**Matching a wanted minimum direct gap among crystals of space group C2/m**

The search covers 9 crystals of space group C2/m. The goal is a minimum direct gap of 1.876 eV, within 0.060 eV. One by one, candidates get an rSCAN calculation in GPAW 26.7.0. The crystal structures were relaxed beforehand with a different method, r2SCAN. For each candidate, the table shows its known mean atomic mass.

| candidate | mean atomic mass (u) |
|---|---|
| ScInCu2O4 | 43.9 |
| Y3ScGa2N6 | 44.6 |
| LaSc4InN6 | 43.1 |
| AgPSe2 | 74.2 |
| LiPSe2 | 49.0 |
| YSc4InN6 | 39.0 |
| NaPSe2 | 53.0 |
| NaN3 | 16.3 |
| ScGa2In3N6 | 51.1 |

Earlier results give a useful hint, at least for crystals of space group C2/m. The mean atomic masses and minimum direct gaps mostly move in opposite directions. So a candidate with a higher mean atomic mass likely has a smaller minimum direct gap.

1. For NaPSe2, the first candidate, the minimum direct gap is 0.856 eV.
2. To bring the value up, we need a lower mean atomic mass. LaSc4InN6 has 43.1 u and gives 1.791 eV.
3. That is too low. So the next crystal should have a lower mean atomic mass. We pick YSc4InN6, with 39.0 u. It gives 1.847 eV.

This crystal is the one that was sought, and the search stops.